Among 10 crystals that contain oxygen, we seek one with a mean nearest-neighbour distance of 2.111 Å, allowing a deviation of 0.020 Å. Each candidate is calculated separately with PBEsol, using the unnamed code. For every candidate, the mean atomic mass is known in advance and is listed in the following table.

| candidate | mean atomic mass (u) |
|---|---|
| BaSr3Sb2O (I4mm) | 94.24 |
| ZrNbO4 (C2/m) | 41.35 |
| Nb2Cu3O8 (P-1) | 38.80 |
| Sr3Ta2O8 (R-3m) | 57.90 |
| Ca2LaNbO6 (Fm-3m) | 40.80 |
| Sc2Si2O7 (C2/m) | 23.46 |
| Ca2Ti2O5 (P4/mmm) | 28.43 |
| GeSnO4 (P2_1/m) | 42.56 |
| Ce3HfO8 (P4/mmm) | 60.57 |
| SnSiO4 (P-42_1m) | 35.13 |

Among crystals that contain oxygen, earlier results indicate that a higher mean atomic mass mostly goes with a larger mean nearest-neighbour distance, so the search was steered by the mean atomic mass of each candidate.

Calculating Sc2Si2O7 first yields a mean nearest-neighbour distance of 1.713 Å.

Being below the target, this calls for a higher mean atomic mass. The next candidate is therefore GeSnO4, whose mean atomic mass of 42.56 u leads to 1.928 Å.

A linear estimate from the last two results suggests a mean atomic mass of about 58.82 u. Among the crystals not yet calculated, Sr3Ta2O8 is the closest, at 57.90 u, and its result is 1.983 Å.

The last two results, joined by a straight line, point to a mean atomic mass of about 93.60 u. Since BaSr3Sb2O comes nearest among those left, with 94.24 u, it is calculated next and gives 2.884 Å.

From a straight line through the previous two points, the target should correspond to a mean atomic mass of about 63.06 u. The candidate nearest to this is Ce3HfO8, with 60.57 u, which gives 2.285 Å.

The search therefore closed without finding a suitable crystal. Both the rule that guided it and the values obtained so far suggest a mean atomic mass between 57.90 u and 60.57 u, yet none of the candidates still untried lies within those bounds. The value for Sr3Ta2O8, 1.983 Å, was the closest one reached.